Goal: find one of 12 crystals that contain magnesium with a transverse speed of sound of 2.17 km/s, within 0.06 km/s. Candidates are calculated one by one with MACE-MPA-0 in MACE.

Each candidate's mean atomic mass is already known. It is listed below.

| candidate | structure | mean atomic mass (u) |
|---|---|---|
| MgCdGe2As4 | I-4 | 72.7 |
| BaLi2MgAsPO8 | P3 | 29.2 |
| MgTi2ZnO6 | Cm | 28.1 |
| MgCr2Se4 | spinel | 63.5 |
| Mg3CdTe3Se | Pmm2 | 80.9 |
| Mg2Zn3CdO6 | Cm | 37.8 |
| Mg4Te2SeS | P3m1 | 57.9 |
| Mg3Hf4SnO12 | Im-3 | 54.9 |
| Mg3Zn2CuO6 | Cm | 30.3 |
| MgCo6Sn6 | P6/mmm | 83.9 |
| Mg2Zn5CdO8 | Cm | 38.5 |
| MgCd4O5 | R-3m | 55.4 |

The choice follows a trend seen in earlier results for crystals that contain magnesium. When the mean atomic mass is higher, the transverse speed of sound is mostly lower.

1. Candidate 1 is Mg3CdTe3Se, with a result of 1.77 km/s.
2. Below the target, so we move to a lower mean atomic mass. MgCr2Se4 has 63.5 u and gives 2.03 km/s.
3. The last two results give a linear estimate: a mean atomic mass of about 54.1 u. Of the candidates left, Mg3Hf4SnO12 is closest, at 54.9 u. It gives 3.55 km/s.
4. A straight line through the last two results puts the target at a mean atomic mass of about 62.7 u. Among those left, Mg4Te2SeS comes nearest (57.9 u). It gives 2.14 km/s.

This is the one that was looked for. The search stops after four runs.